Aim: to find the biaxial strain in the (0001) plane at which the mean nearest-neighbour distance of ZrMnO3 (R3c) reaches 2.053 Å, within 0.001 Å. Method: PBEsol calculations in VASP. No setting other than -0.75, 0, +0.75 and +1.5 % can be used in the runs.

The first run is made at +1.5 % and gives 2.065 Å.

The current result is too high. It is known that stretching a crystal usually moves its atoms apart, so the search moves to 0 %, where the value is 2.054 Å.

With this result inside the tolerance, the search is concluded.